## Finding the strain along [110] under uniaxial stress that gives AlPd (CsCl type) a chosen density

At which strain along [110] under uniaxial stress does the density of AlPd (CsCl type) come to 7.825 g/cm³, within 0.004 g/cm³? The following runs with PET-OMAD-S in UPET 0.3.1 settle this. The workflow can run calculations only at -1.6, -0.8, 0, +0.8 and +1.6 %.

The search begins with a run at 0 %, which gives 7.868 g/cm³. The next run uses +1.6 %. It was chosen because the value so far is too high and because stretching a crystal usually lowers its density. The result is 7.825 g/cm³. The result is within the tolerance, which ends the search.